The aim is to find, among 11 crystals of three elements, a crystal whose maximum zone-centre phonon frequency without LO shift equals 207.33 cm⁻¹ to within 20.00 cm⁻¹. Candidates are evaluated successively by PET-OMAD-S calculations with UPET.

The mean nearest-neighbour distance of each candidate, known from earlier calculations, is listed below.

| candidate | structure | mean nearest-neighbour distance (Å) |
|---|---|---|
| ZrTiN2 | R-3m | 2.1665 |
| HfTi2N3 | P-3m1 | 2.1416 |
| GaB4P5 | Cm | 1.9973 |
| VZn3N3 | P6_3/mmc | 1.8720 |
| Al4SbAs3 | R3m | 2.4808 |
| GaIn3Sb4 | R3m | 2.7544 |
| CuSbS2 | Amm2 | 2.4538 |
| LiYTe2 | R-3m | 3.0050 |
| SrHgO2 | R-3m | 2.0929 |
| TaNbC2 | R-3m | 2.2165 |
| Hf2W3N5 | R-3m | 2.1751 |

Among crystals of three elements, previous calculations indicate that a larger mean nearest-neighbour distance generally accompanies a lower maximum zone-centre phonon frequency without LO shift, and the selection is made accordingly. We begin with Al4SbAs3, for which the maximum zone-centre phonon frequency without LO shift comes out as 361.71 cm⁻¹. With the result too high, GaIn3Sb4 is selected for its larger mean nearest-neighbour distance (2.7544 Å). Its calculated value is 200.86 cm⁻¹. This crystal is therefore the one sought, and the search ends after two runs.